A formation energy of -2.2157 eV/atom, to within 0.1000 eV/atom, is wanted from among 10 crystals that contain lanthanum. The formation energy is worked out in VASP with PBEsol, one crystal at a time. Each candidate has a known volume per atom from earlier calculations. They are as follows.

| candidate | structure | volume per atom (Å³) |
|---|---|---|
| Ba2LaRuO6 | C2/m | 15.31 |
| Ba2La2CuO6 | I4/mmm | 16.70 |
| LaYBe2O5 | Cc | 10.70 |
| La2HfNiO6 | P4/mmm | 12.55 |
| La2Al3Sn | Pmm2 | 25.20 |
| LaGdSi4 | I-4m2 | 19.98 |
| LaB2C2 | P4/mbm | 11.33 |
| La2MnNiO6 | R-3 | 11.26 |
| LaAgO2 | P6_3/mmc | 18.91 |
| LaLu2YO6 | R32 | 13.88 |

Earlier results suggest a rule for crystals that contain lanthanum. Those with a larger volume per atom mostly show a higher formation energy, and the next candidate is picked accordingly.

First candidate: La2HfNiO6. It gives -2.9209 eV/atom.

Too low. The next candidate should have a larger volume per atom, so Ba2LaRuO6 (15.31 Å³) is tried. It gives -2.5021 eV/atom.

Joining the last two points with a straight line gives a volume per atom near 17.20 Å³. Ba2La2CuO6, with 16.70 Å³, is nearest among the rest and gives -2.5703 eV/atom.

The result for Ba2La2CuO6 moved away from the target, against the rule of thumb. So volume per atom is not all that counts. The search continues. Since the value is too low, LaAgO2 is chosen for its larger volume per atom of 18.91 Å³. Its result is -2.2452 eV/atom.

That result meets the target of -2.2157 eV/atom, and the search stops after four runs.